Finding the right pressure for a chosen density in HfTiNb2O8 (Pm)

The goal is a density of 6.41 g/cm³ for HfTiNb2O8 (Pm), give or take 0.01 g/cm³. The question is what pressure gets there. We use PET-MAD-S 1.6 calculations in UPET 0.3.1 to find out. Runs were possible at a fixed set of settings only. These were 0, 2, 4 and 8 GPa.

The first run is at 4 GPa. It gives 6.52 g/cm³. The search tries 2 GPa next and gets 6.47 g/cm³. The reason for this choice is simple. The value was too high, and pressure raises the density. A linear estimate puts the target at roughly -0.4 GPa. We try 0 GPa, the nearest setting, and get 6.41 g/cm³. That is within the tolerance, and the search ends.